Question: which of 10 crystals of three elements has a Debye temperature of 741 K, within 20 K? Debye temperature was calculated one candidate at a time with GFN1-xTB in tblite. Known beforehand for each candidate is its mean atomic mass:

| candidate | mean atomic mass (u) |
|---|---|
| Ti3CN2 (Cmcm) | 31 |
| Al4InP5 (R3m) | 38 |
| Al7AsP6 (Cm) | 32 |
| Ga3AlAs4 (P-43m) | 67 |
| Si2SnN4 (Imma) | 33 |
| Al3As2P (I-4m2) | 44 |
| Si2GeSn (P31m) | 62 |
| Si6SnPb (P-42m) | 62 |
| Ge5Sn2C (R3m) | 77 |
| Ga3BiN4 (Pm) | 59 |

The choice is guided by earlier results for crystals of three elements, where a higher mean atomic mass mostly came with a lower Debye temperature. Al4InP5 first: 405 K. Too low, so next a crystal with a lower mean atomic mass: Ti3CN2 (31 u), which gives 740 K. This crystal meets the target within the tolerance. Total: two runs.